Targeting a prescribed electron mean free path at 300 K of MoP (WC type) via the pressure

At which pressure does MoP (WC type) attain an electron mean free path at 300 K of 11.81 nm (tolerance 0.10 nm)? This is addressed with r2SCAN calculations performed in the unnamed code. Calculations are available only at the following settings: 0, 4, 8 and 16 GPa.

The first run, at 0 GPa, gives 10.64 nm. With the first result, obtained at the end of the range, lying below the target, the remaining candidates all lie on one side. 4 GPa follows and yields 11.23 nm.

A straight line through the last two runs reaches the target at about 7.9 GPa. The nearest available setting, 8 GPa, gives 11.80 nm. This meets the target of 11.81 nm within tolerance, and the search stops.